For Ta2O5 (Pbam) I look for the share of Ta replaced by Nb that brings the band gap to 4.45 eV within 0.03 eV. The runs are HSE06 calculations done in VASP 6.6.1. Before these calculations I relaxed the crystal structures with a different method, r2SCAN. The available settings are limited to 0, 25, 50, 75 and 100 %. No other settings can be run.

At 100 % the result is 3.91 eV. I began at an extreme setting, and the value came out too low. That leaves the settings on a single side, and of these I take 50 % next. The result is 4.13 eV. The last step went the right way but not far enough, so I go on to 25 %. It gives 4.27 eV. I keep going the same way, to 0 %, since the last step did not go far enough. It yields 4.47 eV. This is within the tolerance, so I stop here. Exactly 4.45 eV would, by interpolation between the runs, lie at about 2.5 %.

I list all runs described above in the order in which I made them.

| share replaced (%) | band gap (eV) |
|---|---|
| 100 | 3.91 |
| 50 | 4.13 |
| 25 | 4.27 |
| 0 | 4.47 |